## Search among films that contain carbon for a target work function

Target: a work function of 3.795 eV, within 0.050 eV. Candidates: 9 films that contain carbon. Method: PBE in GPAW 26.7.0, one candidate per run. Each candidate has a mean nearest-neighbour distance from earlier calculations. These are listed below.

| candidate | crystal structure | film | mean nearest-neighbour distance (Å) |
|---|---|---|---|
| SiC(10-10) | NiAs type | 7.5 Å | 1.9974 |
| ZrNbC2(001) | – | 9 Å, Zr at the surface | 2.2297 |
| TaNbC2(010) | C2/m | 4.7 Å | 2.1757 |
| La2Ni2SiC3(010) | – | 9 Å, Si at the surface | 1.9784 |
| Ta2VC3(001) | Immm | 4.7 Å | 2.1433 |
| WC(11-20) | WC type | 8.8 Å | 2.1372 |
| Cs3NbAl2C3(10-10) | P-62m | 5.4 Å | 2.3877 |
| HfMoC(11-20) | P3m1 | 7.8 Å | 2.1061 |
| HfNbCN(11-20) | R3m | 9.6 Å | 2.1496 |

Earlier results for films that contain carbon show that those with a larger mean nearest-neighbour distance mostly have a smaller work function. This guides the choice of candidates. For WC(11-20), the first candidate, the work function is 4.666 eV. Too high. A crystal with a larger mean nearest-neighbour distance is chosen, TaNbC2(010) (2.1757 Å), and gives 4.083 eV. Linear estimate from the last two results: a mean nearest-neighbour distance of about 2.1947 Å. The closest remaining candidate is ZrNbC2(001), at 2.2297 Å. Result: 3.360 eV. The search ended without a match. From the results so far and the search rule, the wanted crystal should have a mean nearest-neighbour distance between 2.1757 Å and 2.2297 Å. No untried candidate lies in that range. Closest result: TaNbC2(010), with 4.083 eV.